# Finding the strain along [111] under uniaxial stress that gives InTe (rock salt) a target volume per atom

At what strain along [111] under uniaxial stress does InTe (rock salt) reach a volume per atom of 30.867 Å³, within 0.020 Å³? I worked it out with r2SCAN-L calculations in VASP. My runs are limited to -2.4, -1.2, 0, +1.2 and +2.4 %, with nothing in between.

First I tried 0 %. That gives 30.676 Å³. The current value is too low. I went to +2.4 % because stretching a crystal usually gives it more volume, and that run returned 30.855 Å³. That falls inside the tolerance, and the search took two runs in total.